The biaxial strain in the (0001) plane at which BaHfSi3O9 (P-6c2) reaches the target minimum direct gap

The aim is to find the biaxial strain in the (0001) plane at which BaHfSi3O9 (P-6c2) has a minimum direct gap of 7.294 eV, to within 0.020 eV. Each run uses mBJ in VASP. The geometries come from an earlier relaxation with r2SCAN. Only the settings -0.8, 0, +0.8 and +1.6 % can be computed.

Starting at +1.6 %, the calculation returns 7.060 eV.
A value too low at the extreme setting leaves settings on one side only. Of these, +0.8 % comes next. Its result is 7.168 eV.
The last two runs, joined by a straight line, meet the target near -0.13 %. Of the available settings, 0 % is closest. It gives 7.257 eV.
The last step went the right way but not far enough. The next run, at -0.8 %, gives 7.332 eV.
The search ends without a match. Settings -0.8 % and 0 % are neighbours, and their results bracket the target of 7.294 eV. Neither is within the tolerance. The nearest result is 7.257 eV, from 0 %. Linear interpolation places the target at about -0.39 %.